## Which of the crystals that contain antimony has the wanted mean nearest-neighbour distance

The question is which of 11 crystals that contain antimony has a mean nearest-neighbour distance of 2.7577 Å, within 0.0300 Å. The mean nearest-neighbour distance is calculated for one candidate at a time with PET-OMat-S in UPET. For all candidates the mean atomic mass is known in advance:

```
candidate          mean atomic mass (u)
Ga3SbP2 (P3m1)                       65
Ag3Sb (Pmmn)                        111
NaZnSb (P4/nmm)                      70
B5SbAs4 (R3m)                        48
ZnSiSbP (Pmm2)                       62
TaSbO5 (Pm)                          55
AlIn6Sb7 (R3)                       112
AlIn3Sb3N (Pmm2)                     94
NaNi4Sb12 (Im-3)                    101
AlGa4Sb2As3 (R3m)                    77
InSb3Se2O4 (Amm2)                    70
```

Among crystals that contain antimony, the mean atomic mass and the mean nearest-neighbour distance have mostly risen together in earlier results: where the mean atomic mass is higher, the mean nearest-neighbour distance is usually larger. The search uses this as a guide.

I start with B5SbAs4, which gives 2.0957 Å. Too low, so I pick AlIn3Sb3N, whose mean atomic mass is higher at 94 u. Its result is 2.5848 Å. The last two results, on a straight line, call for a mean atomic mass near 110 u. Ag3Sb comes closest with 111 u and gives 2.9912 Å. A straight line through the last two results puts the target at a mean atomic mass of about 101 u. Of those left, NaNi4Sb12 comes nearest (101 u). It gives 2.6521 Å. Summary after four runs: the search found no crystal. With 2.7577 Å as the target, the search rule and the results in hand place the wanted mean atomic mass between 101 u and 111 u, and no remaining candidate has a value there. The closest result was 2.6521 Å, for NaNi4Sb12.